**Finding a target formation energy within crystals that contain tantalum**

Here 16 crystals that contain tantalum are searched for a formation energy of -0.9508 eV/atom, within 0.0400 eV/atom. PBE+D3(BJ) runs in GPAW 26.7.0 take them one after another.

For all candidates, the mean atomic mass is available beforehand:

```
candidate   structure  mean atomic mass (u)
Ta2SnS6          C2/m                  74.8
Ta2PtWSe8        P3m1                 114.4
TaMo3Te2S6      P-6m2                  76.4
Ta3MoSe3S5         Cm                  86.3
TaW3Te2Se6         Pm                 121.8
TaAs2          I4/mmm                 110.3
Ta4RuS8         P-3m1                  83.2
TaWSe2S2           Cm                  97.8
Zr2HfTaSe8       P2/m                  97.8
Ta2PdSe5         Cmcm                 107.9
TaW2MoS8        P-6m2                  75.1
TaNbH2O6           R3                  37.2
TaAlTe4          P2/m                 119.7
HfTaVS6          P3m1                  67.0
TaMoSeS3        P-6m2                  75.3
LiTa2S4         P-3m1                  71.0
```

The choice rests on earlier results for crystals that contain tantalum. There, the formation energy is mostly higher where the mean atomic mass is higher.

The first candidate is TaW3Te2Se6. Its formation energy comes out as -0.4902 eV/atom.

To bring the value down, the next candidate has a lower mean atomic mass: TaWSe2S2 (97.8 u). It returns -0.8625 eV/atom.

Too high. A crystal with a lower mean atomic mass comes next: Ta4RuS8, at 83.2 u. It gives -1.0617 eV/atom.

A straight line through the last two results puts the target at a mean atomic mass of about 91.3 u. Closest among those left is Ta3MoSe3S5 (86.3 u), which gives -0.9880 eV/atom.

At -0.9880 eV/atom, Ta3MoSe3S5 is close enough to -0.9508 eV/atom. This took four runs in all.